This problem asks for the share of Sr replaced by Ca that brings the lattice parameter a of Sr3V2O7 (I4/mmm) to 3.7406 Å, within 0.0030 Å. Each run is a PET-OMAD-S calculation in UPET 0.3.1. Only the settings 0, 33.3, 50, 83.3 and 100 % are available for the runs.

At 100 %, the first calculation yields 3.7321 Å.

The first run, at the extreme setting, gave a value that was too low, which leaves only one direction open. The run at 50 % comes next and yields 3.7640 Å.

A straight line through the last two runs reaches the target at about 87 %. The nearest available setting is 83.3 %, which gives 3.7421 Å.

This is within the tolerance, and the search ends here.

The runs described above are listed in the table below, in the order in which they were carried out.

\begin{tabular}{lr}
\hline
share replaced (\%) & a (Å) \\
\hline
100 & 3.7321 \\
50 & 3.7640 \\
83.3 & 3.7421 \\
\hline
\end{tabular}